Out of 12 crystals of space group Pmm2, which one comes to a Debye temperature of 626.63 K, within 20.00 K? We check the candidates one after another with PET-MAD-S 1.6 in UPET. Earlier calculations already give the volume per atom of each candidate, as listed below.

| candidate | volume per atom (Å³) |
|---|---|
| SiGeSn2 | 27.985 |
| Al5InAs6 | 23.749 |
| HfNb2MoN4 | 10.678 |
| Zn2PdRu | 13.883 |
| Mg3CdTe3Se | 32.245 |
| Al5InSb6 | 30.369 |
| ZnCdSeS | 23.916 |
| Al5InP6 | 21.309 |
| Ca2Li2AsP | 20.586 |
| Al3InSb2P2 | 25.921 |
| ZnGeSbP | 24.001 |
| TaNb2VN4 | 10.337 |

For crystals of space group Pmm2, earlier results show that volume per atom and Debye temperature tend to move in opposite directions: a larger volume per atom mostly means a lower Debye temperature. We use this to pick the next candidate.

The search begins with Al5InP6, giving 469.48 K.

That is too low, so the next pick has a smaller volume per atom: Zn2PdRu, at 13.883 Å³. It gives 334.25 K.

Contrary to the rule of thumb, Zn2PdRu takes us further from the target. The volume per atom is clearly not the whole story, but the search continues. Since the value falls short, we look for a smaller volume per atom and choose TaNb2VN4, with 10.337 Å³. Its result is 725.90 K.

On a straight line through the last two results, the target falls at a volume per atom of about 11.236 Å³. So we try HfNb2MoN4, the closest one left at 10.678 Å³, and get 636.74 K.

This crystal fits the target of 626.63 K, and the search ends here.